Which of the crystals of two elements has the required band gap

Target: a band gap of 3.3 eV, within 0.1 eV, among 12 crystals of two elements. Candidates were calculated one by one with PBEsol+U in VASP 6.6.1.

The candidates with their known mean atomic mass:

| candidate | structure | mean atomic mass (u) |
|---|---|---|
| SnO2 | P4_2/mnm | 50 |
| GdCu | CsCl type | 110 |
| MgO | wurtzite | 20 |
| MnTe | R-3m | 91 |
| TiO2 | I4_1/amd | 27 |
| MnSe | rock salt | 67 |
| GdCd | CsCl type | 135 |
| MoO2 | rutile | 43 |
| MnO2 | P4_2nm | 29 |
| ZrO2 | fluorite | 41 |
| TiO2 | P4_2nm | 27 |
| SnO2 | Fd-3m | 50 |

For crystals of two elements, earlier results show that a higher mean atomic mass mostly goes with a smaller band gap. The choice of candidate follows this.

First up is GdCd: its band gap comes out at 0.0 eV. Since the value falls short, we chose ZrO2, with a lower mean atomic mass of 41 u, and obtained 3.3 eV. That identifies the crystal sought, and no further candidates are needed.